The aim is to find the biaxial strain in the (0001) plane at which InSe (P6_3/mmc) has a minimum direct gap of 0.583 eV, to within 0.010 eV. Calculations use r2SCAN+rVV10 in VASP. Before these calculations, all structures were relaxed with a different method, PBE+D3(BJ). The available runs cover 0, +0.5, +1 and +1.5 % and no other settings.

The search begins at +0.5 %, which gives 0.672 eV. The first value is too high, and one point gives no direction. The run at 0 % returns 0.765 eV.

The straight line through the last two results meets the target at roughly +0.98 %. Running at the nearest setting, +1 %, gives 0.578 eV. This is within the tolerance, so the search stops here.

All runs so far are collected below in the order they were carried out.

| strain (%) | minimum direct gap (eV) |
|---|---|
| 0.5 | 0.672 |
| 0 | 0.765 |
| 1 | 0.578 |